The question is which strain along [010] under uniaxial stress gives Al4AsP3 (Cm) a minimum direct gap of 2.769 eV, to within 0.030 eV, and it is answered by GLLB-SC calculations in GPAW 26.7.0. Before these calculations, the structures were relaxed with r2SCAN, which is not the method used for the values themselves. Here the available settings are -3.6, -2.4, -1.2 and 0 %, and results exist for no others.

At -3.6 %, the first run gives a value of 2.354 eV.

We started at one end of the available settings, and the value there is too low. Only the settings on the opposite side can help, so the next run uses -2.4 % and yields 2.532 eV.

A linear estimate based on the last two runs gives about -0.8 %. The nearest possible setting, -1.2 %, yields 2.687 eV.

The value moved the right way but not far enough. A run further on, at 0 %, gives 2.816 eV.

Although 2.769 eV falls between the results for the neighbouring settings -1.2 % and 0 %, neither of them comes within the tolerance, so the search ends without a match. Of the two, 0 % comes closest with 2.816 eV, and interpolating linearly between them puts the target near -0.4 %.

The following table gathers the runs from the steps above, kept in the sequence in which they were made.

<table>
<tr><th>strain (%)</th><th>minimum direct gap (eV)</th></tr>
<tr><td>-3.6</td><td>2.354</td></tr>
<tr><td>-2.4</td><td>2.532</td></tr>
<tr><td>-1.2</td><td>2.687</td></tr>
<tr><td>0</td><td>2.816</td></tr>
</table>